# Finding the share of Cd replaced by Hg at which YCd (CsCl type) reaches a target lattice parameter a

Question: at which share of Cd replaced by Hg does the lattice parameter a of YCd (CsCl type) reach 3.666 Å, within 0.001 Å? Calculations with PBEsol in VASP 6.6.1 answer it. Runs are possible only at 0, 25, 50, 75 and 100 %.

The first run, at 75 %, gives 3.671 Å. The value is too high. To learn which way it moves, we run at 100 % as well and obtain 3.666 Å. The value falls within the tolerance. No further run is needed.